For Hf2WMoO10 (Pm), the biaxial strain in the (001) plane giving a density of 7.33 g/cm³ (within 0.01 g/cm³) is determined by a series of PBEsol runs in VASP 6.6.1. No settings other than -0.5, 0, +0.5 and +1 % were considered in the runs.

The first calculation, at 0 %, results in 7.43 g/cm³.

The result is too high, and stretching a crystal usually lowers its density. The next setting is therefore +0.5 %, for which 7.38 g/cm³ is obtained.

A linear estimate from the last two runs places the target at about +1.00 %, so the nearest available setting, +1 %, is used. It gives 7.33 g/cm³.

The target is thus met within the tolerance after three runs.